The question here is which of 10 crystals that contain caesium has a band gap of 4.67 eV, within 0.20 eV. We calculate the band gap for one candidate at a time, using LDA in the unnamed plane-wave code.

Each candidate's mean atomic mass is already available and is shown in the table.

```
candidate                  mean atomic mass (u)
CsSrF3 (cubic perovskite)                 55.50
CsPbCl3 (R-3m)                            89.29
CsCl (CsCl type)                          84.18
Cs2GeF6 (Fm-3m)                           50.27
CsH (R-3m)                                66.96
CsPb2Cl5 (I4/mcm)                         90.57
Cs2NaAlF6 (R-3m)                          42.98
CsSnI3 (cubic perovskite)                126.46
Cs2InAgCl6 (Fm-3m)                        70.12
Cs2S (Pnma)                               99.29
```

In crystals that contain caesium, as earlier results show, the band gap mostly decreases as the mean atomic mass becomes higher. This served as our guide in the search.

For Cs2InAgCl6, the first candidate, the calculated band gap is 0.60 eV.

Since the value is too low, the next choice is Cs2NaAlF6, with a lower mean atomic mass of 42.98 u. Its result is 7.27 eV.

The next candidate is chosen with a straight line through the last two results, which meets the target at a mean atomic mass of about 53.56 u. This is closest to CsSrF3 (55.50 u), which gives 6.31 eV.

Since the value is too high, the next choice is CsH, with a higher mean atomic mass of 66.96 u. Its result is 1.67 eV.

After four runs, the search ends without a match. The results so far and the rule that guided the search both point to a wanted crystal with a mean atomic mass between 55.50 u and 66.96 u, but none of the candidates not yet tried falls in that range. The closest result was that of CsSrF3, at 6.31 eV.